Adjustment of strain along [1-100] under uniaxial stress to reach a target mean nearest-neighbour distance in VB2 (P6/mmm)

To establish the strain along [1-100] under uniaxial stress that gives VB2 (P6/mmm) a mean nearest-neighbour distance of 1.899 Å, within 0.001 Å, a series of PET-OMat-S calculations is run in UPET. Calculations are available only at -1.6, -0.8, 0, +0.8 and +1.6 %.

Initially, a run is made at 0 %. It returns 1.920 Å. Stretching a crystal usually moves its atoms apart, as is known. As the value so far is too high, the search continues with −1.6 %, which produces 1.899 Å. This is within the tolerance of the target, and the search ends here.